## Finding a crystal with a set basal-plane phonon-limited resistivity at 300 K among crystals of three elements

Of 11 crystals of three elements, we looked for one with a basal-plane phonon-limited resistivity at 300 K of 38.9 μΩ cm to within 0.9 μΩ cm, calculating the basal-plane phonon-limited resistivity at 300 K with r2SCAN in the unnamed plane-wave code for one candidate at a time.

The Drude plasma energy of each candidate was known from earlier calculations:

\begin{tabular}{lrr}
\hline
candidate & structure & Drude plasma energy (eV) \\
\hline
ZrTaC2 & R-3m & 6.223 \\
WMoC & P3m1 & 6.795 \\
AuPdSn2 & P-3m1 & 7.026 \\
ScTiSi & P4/nmm & 2.652 \\
TaSiP & P4/nmm & 2.613 \\
TaAlCo2 & P4/mmm & 5.304 \\
TiAl2Rh & P4/mmm & 4.950 \\
TiW2N3 & P-6m2 & 4.172 \\
TiVC2 & R-3m & 4.868 \\
Ti3Ru2Mo & P4/mmm & 5.556 \\
HfTiC2 & P4/mmm & 3.619 \\
\hline
\end{tabular}

We relied on a trend seen earlier for crystals of three elements, where those with a higher Drude plasma energy mostly had a lower basal-plane phonon-limited resistivity at 300 K.

The basal-plane phonon-limited resistivity at 300 K of ZrTaC2, the first candidate, was 18.5 μΩ cm. Since the result was too low, we chose ScTiSi, with a lower Drude plasma energy of 2.652 eV. It gave 35.1 μΩ cm. Too low: the next choice was TaSiP, whose Drude plasma energy was lower at 2.613 eV. The result was 39.1 μΩ cm. This was the crystal the search had been looking for, found after three runs.